Target: a density of 4.67 g/cm³ for Mg2HgSeS2 (P3m1), within 0.06 g/cm³. Setting varied: share of S replaced by Te. Method: PBEsol in Quantum ESPRESSO. Only the settings 0, 12.5, 50, 87.5 and 100 % can be used here, so any value in between has to be judged from these runs.

Starting at 50 %, we obtain 4.85 g/cm³. Since the value is too high and one run says nothing about direction, we add a run at 0 %, which yields 4.41 g/cm³.

From a linear estimate through the last two points, the target should be reached at roughly 30 %. Running at the nearest setting, 12.5 %, gives 4.54 g/cm³. Between the neighbouring settings 12.5 % and 50 % the result passes through the target of 4.67 g/cm³, but neither setting lands inside the tolerance. The best available is 12.5 %, giving 4.54 g/cm³. A straight-line estimate places the crossing near 28 %.

All of the runs discussed so far are summarised below, in the order in which they were performed.

```
share replaced (%)  density (g/cm³)
50                             4.85
0                              4.41
12.5                           4.54
```